# A target shear modulus among crystals that contain potassium

Which of 10 crystals that contain potassium reaches a shear modulus of 20.3 GPa, within 1.0 GPa? PBEsol calculations in the unnamed code test one candidate at a time.

The table lists the formation energy of each candidate, as known from earlier calculations.

```json
[
  {"candidate": "RbK2Nb3O9 (P3m1)", "formation energy (eV/atom)": -2.58},
  {"candidate": "K5Ba2Sb3 (I4/mmm)", "formation energy (eV/atom)": -0.60},
  {"candidate": "K5BaSrSb3 (I-4m2)", "formation energy (eV/atom)": -0.60},
  {"candidate": "RbKBi2F8 (P2/m)", "formation energy (eV/atom)": -2.58},
  {"candidate": "KInSe2 (R-3m)", "formation energy (eV/atom)": -0.85},
  {"candidate": "K2ZnCdAs2 (P-6m2)", "formation energy (eV/atom)": -0.39},
  {"candidate": "K2Na3I5 (I4/mmm)", "formation energy (eV/atom)": -1.48},
  {"candidate": "KLaZrO4 (P4/nmm)", "formation energy (eV/atom)": -3.10},
  {"candidate": "KNaY4Cu2S8 (Amm2)", "formation energy (eV/atom)": -1.71},
  {"candidate": "CsKAg4IBrCl4 (Pm)", "formation energy (eV/atom)": -0.94}
]
```

Earlier results for crystals that contain potassium show that a higher formation energy mostly goes with a lower shear modulus, which guides the choice.

Starting with KNaY4Cu2S8, the calculated shear modulus is 32.9 GPa.

The result is too high. Next comes KInSe2, whose formation energy is higher (-0.85 eV/atom). It gives 20.9 GPa.

This crystal fits the target, so the search stops here.